We want the biaxial strain in the (001) plane at which ZnS (zinc blende) has a volume per atom of 19.872 Å³, to within 0.040 Å³. The runs below use PBE in GPAW. Only the settings -2, -1, 0, +1 and +2 % can be used here, so any value in between has to be judged from these runs.

A first calculation at 0 % returns 20.126 Å³. At this point the result is too high. It is known that stretching a crystal usually gives it more volume. Following that, the next run uses -1 %, and the value there is 19.954 Å³. The last change helped but fell short. Pushing on to -2 % yields 19.774 Å³. This search finds no acceptable setting. The results for the adjacent settings -2 % and -1 % lie on either side of 19.872 Å³, and both fall outside the tolerance. -1 % is closer, with 19.954 Å³. By linear interpolation, the target corresponds to roughly -1.5 %.